**Search over biaxial strain in the (0001) plane for a target electron mean free path at 300 K in Ti2CS (P6_3/mmc)**

At which biaxial strain in the (0001) plane does the electron mean free path at 300 K of Ti2CS (P6_3/mmc) come to 19.5 nm, to within 0.3 nm? Calculations with PBEsol in the unnamed plane-wave code are used to answer this. Calculations are available only at the following settings: -2, -1, 0, +1 and +2 %.

The search begins at +2 %, where the result is 18.3 nm.

At the extreme setting used first, the value was too low. This leaves only the settings on one side to be tried. The run at 0 % gives 20.6 nm.

Linear estimation from the two latest results suggests a setting of about +1.0 %. The nearest one available, +1 %, returns 19.5 nm.

The result is within the tolerance, so no further run is needed. In total, three runs were made.